We search for the thickness of a film with (001) faces that brings the surface energy of NbNi4P2 (P4_2/mnm) to 2.21 J/m², allowing 0.01 J/m², using r2SCAN in the unnamed plane-wave code. Calculations can be done at 3.5, 5.3, 7 and 8.8 Å only, which sets the resolution of the answer.

A first run at 5.3 Å yields 2.17 J/m².

Too low, but a single run does not tell us the direction. At 8.8 Å the result is 2.21 J/m².

With this, the target is met and the search is complete.